## Matching a required maximum zone-centre phonon frequency without LO shift within crystals of four elements

Which of 11 crystals of four elements has a maximum zone-centre phonon frequency without LO shift of 348.37 cm⁻¹, within 20.00 cm⁻¹? The maximum zone-centre phonon frequency without LO shift is calculated with PET-OMAD-S in UPET 0.3.1 for one candidate at a time.

Earlier calculations provide the volume per atom for all candidates. These values are collected below.

```
candidate	structure	volume per atom (Å³)
MgAl4SnN6	Cm	11.51
Hf4Ta5MoSi6	P3	16.42
ZrNbSiC	R3m	14.76
LiIn3As2Se2	P-4m2	27.05
MgCdAsCl	P-6m2	25.01
MgPb2TeO6	Fm-3m	13.00
ZrSi2GeO8	Pm	9.41
Ta2Nb2AsN3	C2	12.51
Hf2TiCN2	P3m1	10.99
MgSiAsP	I2_12_12_1	21.96
PtPbTeSe	R3m	24.23
```

Within crystals of four elements, earlier results link a larger volume per atom to a smaller value of maximum zone-centre phonon frequency without LO shift in most cases. The candidates are chosen accordingly.

The first candidate is Ta2Nb2AsN3, with a maximum zone-centre phonon frequency without LO shift of 523.39 cm⁻¹. Too high a value calls for a larger volume per atom, so ZrNbSiC (14.76 Å³) follows. It gives 621.35 cm⁻¹. The calculation for ZrNbSiC did not bring the result closer to the target, which shows that factors other than the volume per atom play a part. The search goes on. Because the result is too high, MgSiAsP is calculated next. Its volume per atom of 21.96 Å³ is larger, and it yields 460.38 cm⁻¹. The last two results, joined by a straight line, point to a volume per atom of about 26.97 Å³. LiIn3As2Se2, with 27.05 Å³, is the closest remaining candidate and gives 343.68 cm⁻¹. This crystal matches the target 348.37 cm⁻¹, so the search stops here after four runs.